Sought: the biaxial strain in the (0001) plane that gives CdH2O2 (P-3m1) a strain normal to the plane of -0.700 % ± 0.090 %. Method: LDA. Program: CP2K. Calculations are available only at -1, -0.5, +0.5 and +1 %.

Run 1: -1 %, result 0.933 %. The result is too high. The next setting, -0.5 %, was taken on the side indicated by the fact that a crystal that is stretched in a plane usually gets thinner across it. It gave 0.471 %. A straight line through the last two runs reaches the target at about +0.77 %. The nearest available setting is +1 %, which gives -0.948 %. The target is bracketed by the runs at -0.5 % and +1 %. A run at +0.5 %, in between, yields -0.483 %. No setting meets the tolerance. The neighbouring settings +0.5 % and +1 % bracket the target -0.700 %, but neither result is close enough. The closest is +0.5 %, with -0.483 %. Linear interpolation between the two results reaches the target at about +0.73 %.